Search among crystals of space group C2 for a given band gap

Target: a band gap of 4.634 eV, within 0.200 eV. Candidates: 12 crystals of space group C2. Method: PBE in the unnamed plane-wave code, one candidate at a time.

Earlier calculations give the mean nearest-neighbour distance of every candidate. The values are listed below.

```
candidate,mean nearest-neighbour distance (Å)
MgSi2SnO7,1.7165
CoNiCuRh,2.5032
Zr2GeO6,1.8495
ZrWO5,1.8903
Si3Ge,2.3697
Ta4As3P,2.5836
Hf2GeO6,1.8435
ScAlSi2O7,1.7048
GaAuGeTe2Se2,2.5426
Rb4Ni3Pd3S8,2.5341
Ti2GeO6,1.7835
SrAg4SnO4,2.1380
```

The choice follows a trend seen in earlier results for crystals of space group C2. When the mean nearest-neighbour distance is larger, the band gap is mostly smaller.

First we calculate Hf2GeO6. The band gap is 4.319 eV. Too low. We pick a candidate with a smaller mean nearest-neighbour distance, Ti2GeO6 (1.7835 Å). The result is 3.738 eV. The result for Ti2GeO6 does not follow the rule of thumb. So mean nearest-neighbour distance does not explain everything. The search continues. To raise the value, the next candidate is ScAlSi2O7, with a smaller mean nearest-neighbour distance, namely 1.7048 Å. Its result is 4.588 eV. This is the crystal the search looked for.